Target: an electron affinity of 4.97 eV, within 0.10 eV. Candidates: 14 films that contain gallium. Method: revPBE in GPAW 26.7.0, one candidate per run. The crystal structures were relaxed with PBEsol beforehand.

Earlier calculations give the band gap of each candidate:

| candidate | crystal structure | film | band gap (eV) |
|---|---|---|---|
| Ga2SbAs(11-20) | R3m | 10.4 Å | 0.58 |
| AlGaS3(100) | C2/m | 7.6 Å | 0.93 |
| AgGaS2(110) | I-42d | 10.0 Å | 1.79 |
| Ga5As3P2(010) | Cm | 5.9 Å | 0.31 |
| AlGaSbP(11-20) | R3m | 8.2 Å | 0.92 |
| Ga2AsP(11-20) | P3m1 | 3.9 Å | 1.97 |
| Li3Al2GaO6(100) | C2/m | 8.7 Å | 2.51 |
| GaCuSO(11-20) | P3m1 | 3.5 Å | 1.60 |
| GaP(110) | zinc blende | 9.6 Å | 1.04 |
| Sc2GaN3(010) | Immm | 4.5 Å | 1.34 |
| Ga2InP3(010) | Imm2 | 17.7 Å | 0.94 |
| AlGa3As2P2(010) | Cm | 3.9 Å | 1.84 |
| GaIn2AsP2(100) | Imm2 | 8.2 Å | 1.24 |
| Ga2O3(0001) | R-3c | 4.5 Å | 2.50 |

The choice follows a trend from earlier results for films that contain gallium: where the band gap is larger, the electron affinity is mostly smaller. We start with AlGaS3(100). It gives 5.22 eV. This is too high, so a crystal with a larger band gap is next: GaIn2AsP2(100), with 1.24 eV. It gives 3.78 eV. A straight line through the last two results puts the target at a band gap of about 0.98 eV. Of the remaining candidates, Ga2InP3(010) comes nearest, at 0.94 eV. It gives 4.28 eV. We report a negative result. Based on the data and the selection rule, the sought crystal should have a band gap from 0.93 eV to 0.94 eV. The remaining candidates all lie outside this interval. AlGaS3(100) came closest, with 5.22 eV.